Question: which of these 14 crystals of space group P-4m2 reaches a volume per atom of 21.01 Å³, within 1.00 Å³? We answer it with PBE in the unnamed plane-wave code, one candidate per run.

We already know the mean atomic mass of all candidates. The table gives it.

```
candidate   mean atomic mass (u)
Sb2Te3O2                      94
MgCd5Te6                     113
Ca2Ge3N                       52
MgB2                          15
LiMgCl2                       26
Be4Se                         23
Si3B5                         17
Mg3CdSe2O2                    47
CdHgS2                        94
ZnBe2Te5                      90
Zr3SiO8                       36
Mg3CdS4                       39
MgSnSb2                       97
TiSn3O8                       44
```

Earlier results for crystals of space group P-4m2 show a pattern. Those with a higher mean atomic mass mostly have a larger volume per atom. This guides our choice.

We start with Zr3SiO8. Its volume per atom comes out as 11.04 Å³. Too low. We move to a higher mean atomic mass and choose Ca2Ge3N, whose mean atomic mass is 52 u. The result is 29.75 Å³. A straight line through the last two results reaches the target at a mean atomic mass of about 45 u. The nearest remaining candidate is TiSn3O8, with 44 u. We get 13.61 Å³. A linear estimate from the last two results gives a mean atomic mass of about 48 u. Among the crystals left, Mg3CdSe2O2 is nearest, at 47 u. It gives 18.59 Å³. Result of the search: none. The wanted crystal should have a mean atomic mass above 47 u and below 52 u. This follows from the search rule and the results so far. But no candidate we have not yet tried is in that range. The closest we got was 18.59 Å³, for Mg3CdSe2O2.